Among 9 crystals that contain rubidium, one with a longitudinal speed of sound of 5.82 km/s, within 0.10 km/s, is sought. The longitudinal speed of sound is calculated for one candidate after another with SevenNet-0 in SevenNet.

The table below lists the volume per atom of the candidates as known from earlier calculations.

```json
[
  {"candidate": "CsRb3I2Br2 (I4/mmm)", "volume per atom (Å³)": 50.35},
  {"candidate": "RbNaBeF4 (P6_3)", "volume per atom (Å³)": 17.13},
  {"candidate": "RbSrAu10 (P6/mmm)", "volume per atom (Å³)": 22.59},
  {"candidate": "RbTa2O5 (Cmmm)", "volume per atom (Å³)": 13.15},
  {"candidate": "Cs3RbLi2In2Cl12 (R3m)", "volume per atom (Å³)": 29.32},
  {"candidate": "RbHgF3 (cubic perovskite)", "volume per atom (Å³)": 19.88},
  {"candidate": "Rb2CuAuO2 (C2/m)", "volume per atom (Å³)": 26.03},
  {"candidate": "CsRbPdIBr5 (Imm2)", "volume per atom (Å³)": 36.92},
  {"candidate": "Rb2Al2SO3 (R-3m)", "volume per atom (Å³)": 20.44}
]
```

Among crystals that contain rubidium, a lower longitudinal speed of sound is mostly seen where the volume per atom is larger, according to earlier results. This guides the selection. RbSrAu10 is calculated first and yields 2.76 km/s. The result falls short of the target, and a candidate with a smaller volume per atom is therefore chosen, namely RbTa2O5 (13.15 Å³). It yields 5.77 km/s. The target value of 5.82 km/s is reached with this crystal, after two runs in total.